We have 13 crystals that contain silicon and want one with a band gap of 2.61 eV, give or take 0.20 eV. Each candidate gets its own LDA calculation in Quantum ESPRESSO 7.5. A prior relaxation with r2SCAN fixes the crystal structures used here. We already know the mean atomic mass for all candidates. Here are the values.

| candidate | structure | mean atomic mass (u) |
|---|---|---|
| Pd3PtSiGe3 | Imm2 | 95 |
| Ti2TaSiC4 | P3m1 | 44 |
| TaMo2Si5Ge | Cm | 65 |
| HfSiSn2O8 | Immm | 48 |
| HfMoSi | Fmmm | 101 |
| Zr2Si2SO7 | Cm | 32 |
| Si2GeO6 | Cm | 25 |
| Cu4SiGeS6 | P1 | 46 |
| HfNi2Si | Pmma | 81 |
| SiO2 | P6_222 | 20 |
| Hf2Si2SO7 | Cm | 46 |
| SnSiO4 | P2_12_12 | 35 |
| TiMoSi4 | P2/c | 43 |

Earlier results for crystals that contain silicon show that those with a higher mean atomic mass mostly have a smaller band gap. This trend guides the choice of candidates. TaMo2Si5Ge goes first, with a band gap of 0.00 eV. To raise the value, we try Zr2Si2SO7, with a mean atomic mass of 32 u, which is lower. It returns 2.72 eV. That matches the target of 2.61 eV, and the search ends after two runs.